Among 14 crystals of space group Cm, we seek one with a longitudinal speed of sound of 3.311 km/s within 0.200 km/s. The longitudinal speed of sound is calculated for one candidate at a time with SevenNet-0 in SevenNet. The mean nearest-neighbour distance of each candidate, known from earlier calculations, is listed below.

| candidate | mean nearest-neighbour distance (Å) |
|---|---|
| Al12Sb2AsP9 | 2.3936 |
| Mg3Sc2Al3InO12 | 1.9507 |
| Al3GaS6 | 2.3084 |
| Al3InSn2O8 | 1.9246 |
| YAl2Ga2InN6 | 1.9660 |
| Ge11Sn | 2.5109 |
| Y2Sc2ZrHfO10 | 2.1021 |
| NiCu3Pt2 | 2.5428 |
| VCrB2 | 1.9791 |
| LaScTa2O8 | 1.9950 |
| Sc2AlGaSiO8 | 1.8821 |
| GaIn4Sb2As3 | 2.6582 |
| HfIn2GeO7 | 1.9027 |
| MgZnCdO3 | 2.0327 |

Within crystals of space group Cm, a larger mean nearest-neighbour distance has mostly been found together with a lower longitudinal speed of sound in previous results, and this observation informs which candidate is examined next.

The search starts with YAl2Ga2InN6, which gives 6.726 km/s. The value lies above the target. The next candidate, NiCu3Pt2, has a larger mean nearest-neighbour distance of 2.5428 Å and gives 4.471 km/s. The result being too high, the search proceeds to GaIn4Sb2As3, whose mean nearest-neighbour distance of 2.6582 Å is larger. It returns 3.412 km/s. Its result meets the target of 3.311 km/s, so this is the crystal that was looked for.